# Selecting from crystals that contain terbium by volume per atom

Among 13 crystals that contain terbium, we looked for a volume per atom of 15.1 Å³, within 0.4 Å³. The volume per atom was computed with PBE in VASP 6.6.1 for one candidate at a time.

The mean atomic mass of each candidate is known and given in the table.

| candidate | structure | mean atomic mass (u) |
|---|---|---|
| TbV6In4Ge2 | P6/mmm | 82.24 |
| Tb4Mn5Co3 | P6_3/mmc | 90.60 |
| TbIn2Ni9 | P4/mbm | 76.40 |
| TbFeGe | P-6m2 | 95.80 |
| LaTbMn8C2 | Amm2 | 63.45 |
| TbGa2Co3 | P6/mmm | 79.20 |
| TbAlFe | Amm2 | 80.59 |
| Tb8Ga3Co | P6_3mc | 128.30 |
| TbMg4Ni | P-62m | 52.47 |
| Tb2Co12P7 | P-6 | 59.14 |
| Tb10Mn6AlIn3 | R3 | 114.52 |
| TbCr9Cd2 | P4/mbm | 70.98 |
| La2TbMn9Pb6 | P6/mmm | 120.80 |

Earlier results for crystals that contain terbium show that those with a higher mean atomic mass mostly have a larger volume per atom. We used this to guide the choice.

For Tb8Ga3Co, the first candidate, the volume per atom is 25.5 Å³. The value is too high. The next candidate, TbCr9Cd2, has a lower mean atomic mass of 70.98 u and gives 15.0 Å³. It is therefore the crystal we were looking for. The search took two runs.